The task is to find the pressure at which Sb (bcc) has a Fermi velocity of 14.943 ×10⁵ m/s, to within 0.040 ×10⁵ m/s. I use G0W0@PBE in VASP for the runs. The geometries come from a prior relaxation carried out with r2SCAN. Calculations can be run at 0, 1, 2 and 4 GPa, but not at values in between or beyond these.

I start at 0 GPa, which gives 14.558 ×10⁵ m/s. Run one was made at the extreme setting and fell short of the target. With the remaining settings all on one side, 1 GPa came next. Its result was 14.775 ×10⁵ m/s. A straight line through the last two runs reaches the target at about 1.8 GPa. The nearest available setting is 2 GPa, which gives 14.965 ×10⁵ m/s. The search is complete after three runs, as the result falls within the tolerance.